# Longitudinal speed of sound of Cd4TeSeS2 (Amm2) as a function of share of Cd replaced by Hg

Calculations in UPET with PET-OMat-S are used here. They should find the share of Cd replaced by Hg at which Cd4TeSeS2 (Amm2) reaches a longitudinal speed of sound of 3.317 km/s, within 0.030 km/s. The choice of settings is fixed. Calculations can be done at 0, 25, 50, 75 and 100 %, and at no other values.

The search begins at 50 %, with a result of 3.154 km/s. Too low, then. With one run, the direction is not yet clear. We try 25 % next and get 3.306 km/s. This is close enough to 3.317 km/s. The answer is 25 %, with 3.306 km/s, after two runs.